Which of the crystals that contain fluorine had the minimum direct gap we wanted

The search ran over 10 crystals that contain fluorine, looking for a minimum direct gap of 9.62 eV within 0.30 eV. Candidates were calculated one after another with B3LYP in VASP 6.6.1. The structures we used had already been relaxed with PBEsol, a different method from the one used here. For every candidate the mean atomic mass was on hand from the start, listed in the table below.

| candidate | structure | mean atomic mass (u) |
|---|---|---|
| LiBrF | I4/mmm | 35.28 |
| KSrSiO3F | P-6m2 | 31.69 |
| CsKPtF6 | F-43m | 53.45 |
| CaF2 | fluorite | 26.02 |
| NaInF4 | R-3m | 35.63 |
| SrF2 | fluorite | 41.87 |
| SrCaF4 | R-3m | 33.95 |
| HfTeF2 | P4/mmm | 86.02 |
| CsBrF | I4/mmm | 77.27 |
| ZnPtF6 | R-3 | 46.81 |

The choice was guided by earlier results for crystals that contain fluorine, where those with a higher mean atomic mass mostly had a smaller minimum direct gap.

We picked CsBrF to start with, and it came out at 4.33 eV.

With the result below the target, we chose SrF2, which had a lower mean atomic mass at 41.87 u, and got 9.44 eV.

That matched the target of 9.62 eV, and the search ended after two runs.